# Screening crystals of two elements for a given density

Among 8 crystals of two elements, a crystal with a density of 6.814 g/cm³ is sought, with a tolerance of 0.200 g/cm³. Each candidate is calculated in turn, using PBE in the unnamed plane-wave code. The candidates and their known mean atomic masses are listed below.

```
candidate	structure	mean atomic mass (u)
Be2Se	P6/mmm	32.33
ZnS	P6_3mc	48.72
NaF	P6_3/mmc	20.99
Cu3O2	P-6m2	44.53
CsPt	WC type	164.00
HfC3	P6_3/mmc	53.63
WTe2	P4_2/mnm	146.35
Zn2W	cubic Laves	104.87
```

Earlier results for crystals of two elements point to a relation between mean atomic mass and density. A higher mean atomic mass mostly comes with a higher density. The search is guided by this relation.

The first candidate, HfC3, gives 8.030 g/cm³.

Since the result lies above the target, a crystal with a lower mean atomic mass is taken next: Be2Se, at 32.33 u, which gives 3.803 g/cm³.

A straight line through the last two points indicates a mean atomic mass of about 47.50 u, and ZnS, whose mean atomic mass of 48.72 u is the nearest among the rest, returns 4.013 g/cm³.

The search closes here without a result. The rule that guided it, applied to the values obtained, calls for a mean atomic mass from 48.72 u to 53.63 u. No untried candidate lies in that range. Of the crystals computed, HfC3 came closest, with 8.030 g/cm³.